A target lattice parameter a of 4.09 Å for ScVSi2 (Pmma), within 0.01 Å, is approached by varying the pressure, with each run computed using PBE in Quantum ESPRESSO. The search was confined to the discrete settings 0, 2.5, 5 and 7.5 GPa.

At 2.5 GPa, a value of 4.13 Å is obtained. The current value was too high. Given that pressure usually shortens the lattice parameters, a run at 5 GPa was carried out, and 4.09 Å was found. The target of 4.09 Å is thus met at 5 GPa, with 4.09 Å, after two runs.